Among 15 crystals of space group R32 that contain oxygen, the search is for a crystal with a band gap of 3.982 eV, within 0.100 eV, and the candidates are taken one by one and calculated with LAK using VASP. The calculations start from crystal structures that had already been relaxed with PBE.

The mean atomic mass of each candidate is already known and is listed in the table below.

```json
[
  {"candidate": "GaInO3", "mean atomic mass (u)": 46.5},
  {"candidate": "SrSc2SnO6", "mean atomic mass (u)": 39.2},
  {"candidate": "SrLu2SnO6", "mean atomic mass (u)": 65.2},
  {"candidate": "LaScAl2O6", "mean atomic mass (u)": 33.4},
  {"candidate": "SrLa2SnO6", "mean atomic mass (u)": 58.0},
  {"candidate": "ScInO3", "mean atomic mass (u)": 41.6},
  {"candidate": "SrAl2SnO6", "mean atomic mass (u)": 35.6},
  {"candidate": "NaLiTa2O6", "mean atomic mass (u)": 48.8},
  {"candidate": "LaAl2BiO6", "mean atomic mass (u)": 49.8},
  {"candidate": "LaYAl2O6", "mean atomic mass (u)": 37.8},
  {"candidate": "LaYSc2O6", "mean atomic mass (u)": 41.4},
  {"candidate": "CaZrAl2O6", "mean atomic mass (u)": 28.1},
  {"candidate": "CdSnO3", "mean atomic mass (u)": 55.8},
  {"candidate": "SrSnBi2O6", "mean atomic mass (u)": 72.0},
  {"candidate": "SrZrAl2O6", "mean atomic mass (u)": 32.9}
]
```

Among crystals of space group R32 that contain oxygen, a higher mean atomic mass has mostly gone together with a smaller band gap in earlier results, which provides a guide for the search. The search begins with CdSnO3, whose band gap comes out as 1.214 eV. With the value too low, the next choice is SrZrAl2O6, which has a lower mean atomic mass of 32.9 u and gives 4.013 eV. This is accordingly the crystal that the search set out to find.